Searching crystals of two elements for a chosen density

Which of 12 crystals of two elements has a density of 6.41 g/cm³, within 0.20 g/cm³? We calculate the density one candidate at a time with SevenNet-0 in SevenNet.

For each candidate, the mean atomic mass is already known:

```
candidate         mean atomic mass (u)
CoS2 (Pa-3)                      41.02
ZrC (rock salt)                  51.62
Sr3Bi4 (Fdd2)                   156.97
GeSe (rock salt)                 75.80
TiMo7 (P4/mmm)                   89.94
IrSb3 (Im-3)                    139.38
HfSe2 (P2_1/c)                  112.14
SnSb (CsCl type)                120.23
SiSn (rock salt)                 73.40
NiGe2 (Cmce)                     67.98
Al9Rh2 (P2_1/c)                  40.79
WSi2 (P6_222)                    80.00
```

For crystals of two elements, earlier results link a higher mean atomic mass mostly to a higher density. We pick candidates with this in mind.

First we compute Sr3Bi4 and find a density of 7.04 g/cm³.

We need a lower mean atomic mass and take IrSb3, with 139.38 u. It returns 8.93 g/cm³.

The rule of thumb fails for IrSb3: its result moves away from the target. The mean atomic mass is not all that counts, and the search continues. We need a lower mean atomic mass and take WSi2, with 80.00 u. It returns 9.72 g/cm³.

WSi2 goes against the rule of thumb and moves away from the target. The mean atomic mass alone does not decide, and we go on. Since the value is too high, we choose Al9Rh2, with a lower mean atomic mass of 40.79 u, and obtain 4.16 g/cm³.

A linear estimate from the last two results suggests a mean atomic mass of roughly 56.66 u. The closest remaining candidate is ZrC (51.62 u), which yields 6.51 g/cm³.

This meets the target 6.41 g/cm³, so this crystal is the one we look for. The search ends after five runs.